The aim is to find the isotropic strain at which the shortest interatomic distance of TaN (P6/mmm) reaches 2.080 Å, within 0.003 Å. This is determined by calculations with PBEsol in the unnamed plane-wave code. The setting can take only the values -0.36, 0, +0.47, +1.03 and +2.33 %, and no others are available for calculation.

A first calculation at 0 % gives a value of 2.090 Å. At this stage the result was too high. It is known that stretching the lattice lengthens the bonds. Accordingly, the search moved to -0.36 %, where the calculated value was 2.082 Å. As this is within the tolerance of the target value, no further runs were made. The search required two runs.